We seek the share of As replaced by N at which the lattice parameter c of GaInAs2 (P-4m2) comes to 5.20 Å, within 0.06 Å. Each run is a calculation with PET-OMAD-S in UPET. Calculations can be run only at the settings 0, 25, 50, 75 and 100 %.

The search starts at 0 %, where the value is 5.91 Å. With the first run at the edge of the range and its value too high, one side of the range is closed. The next run is at 50 %. Its value is 5.23 Å. With this result the target is met within the tolerance. In total the search took two runs.